The question is which of 15 crystals of space group C2/m has a band gap of 1.395 eV, within 0.200 eV. The band gap is calculated with GLLB-SC in GPAW, one candidate at a time. The geometries come from an earlier relaxation with r2SCAN+D3(BJ).

For all candidates, the mean atomic mass is known in advance:

```
candidate  mean atomic mass (u)
GaSe                       74.3
PtSn2S6                    69.4
GaS                        50.9
Hf2PtS6                    82.7
BiSbTe3                   142.7
GaTe                       98.7
ZrSn2S6                    57.9
SnH4N2F2                   21.0
ZrSeS                      67.4
Sb4Te5Se                  120.4
AlTe                       77.3
MoTeSe                    100.8
NbS2Cl2                    45.6
CaMg2Cl6                   33.5
ZrHfS4                     66.3
```

Since earlier results for crystals of space group C2/m mostly pair a higher mean atomic mass with a smaller band gap, the search is steered accordingly. The search starts with BiSbTe3, which gives 0.594 eV. This result is too low, so a crystal with a lower mean atomic mass is taken next: Sb4Te5Se, with a mean atomic mass of 120.4 u. It gives 0.184 eV. Against expectation from the mean atomic mass, the result for Sb4Te5Se lies further from the target. Further candidates follow. Since the result is too low, MoTeSe is taken next, with its lower mean atomic mass of 100.8 u. It gives 1.292 eV. This crystal is therefore the one sought, found after three runs.